## Setting the maximum zone-centre phonon frequency without LO shift of MoSeS (single layer) by adjusting the biaxial strain in its plane

Target: a maximum zone-centre phonon frequency without LO shift of 426.6 cm⁻¹ for MoSeS (single layer), within 0.8 cm⁻¹. The biaxial strain in its plane is varied in PET-OMAD-S runs with UPET 0.3.1. Calculations can be done at -2, -1, 0, +1 and +2 % and at no other settings.

At 0 %, the first run gives 431.3 cm⁻¹. This is above the target. With a single run the direction is unclear, so -1 % is tried next: 435.0 cm⁻¹. A straight line through the last two runs reaches the target at about +1.3 %. The nearest available setting, +1 %, gives 427.0 cm⁻¹. This meets the target of 426.6 cm⁻¹ within tolerance, and no further runs are needed.